# Finding the share of Te replaced by Se that gives AlAgSiTe4 (I-4) the wanted static permittivity

At which share of Te replaced by Se does the static permittivity of AlAgSiTe4 (I-4) come to 8.53, within 0.09? Calculations with r2SCAN in the unnamed plane-wave code answer this. The settings that can be run are 0, 25, 50, 75 and 100 %, and nothing in between.

We start at 25 % and obtain 9.89.

Next, to find out which way to move from a value that is too high, we run at 75 %: 9.01.

Since the last step did not go far enough, we continue to 100 % and get 8.52.

That is close enough to 8.53 to lie within the tolerance, so the search stops after three runs.